For Sr4ZrTi3O12 (Pmmm), the aim is a lattice parameter a of 3.947 Å, within 0.002 Å. The pressure is varied, and each setting is calculated with PBEsol in VASP. Runs can be carried out at 0, 2, 4 and 6 GPa, and at no other setting.

The search begins at 2 GPa, which yields 3.962 Å. So far the value is too high. The relevant fact is that pressure usually shortens the lattice parameters. Accordingly, 4 GPa is tried next. Its result is 3.948 Å. With this value the target is reached within the tolerance. The search is complete.